Using the unnamed code and PBEsol, the formation energy of 11 crystals of space group I-4m2 is calculated one candidate at a time until a value of -0.23 eV/atom within 0.05 eV/atom is found.

The mean nearest-neighbour distance of each candidate is known from earlier calculations and is listed below.

| candidate | mean nearest-neighbour distance (Å) |
|---|---|
| TiTa2NbN4 | 2.155 |
| Ga2InSb3 | 2.685 |
| ZrTi2WC4 | 2.174 |
| InGeSbTe4 | 2.952 |
| YSc2Ga2N5 | 2.050 |
| Ga3In2P5 | 2.404 |
| Ga2InP3 | 2.395 |
| TiAlAgRu | 2.640 |
| LaTaSi2O8 | 1.743 |
| Ga2InN3 | 1.991 |
| AlIn6As7 | 2.600 |

Among crystals of space group I-4m2, a larger mean nearest-neighbour distance has mostly gone with a higher formation energy in earlier results. The choice of candidate is guided by this.

1. For InGeSbTe4, the first candidate, a formation energy of -0.06 eV/atom is obtained.
2. As the last value lies above the target, Ga2InSb3, with a smaller mean nearest-neighbour distance of 2.685 Å, follows. It yields -0.09 eV/atom.
3. With the result too high, AlIn6As7 is calculated next, as its mean nearest-neighbour distance of 2.600 Å is smaller. The value obtained is -0.22 eV/atom.

The result for AlIn6As7, -0.22 eV/atom, meets the target.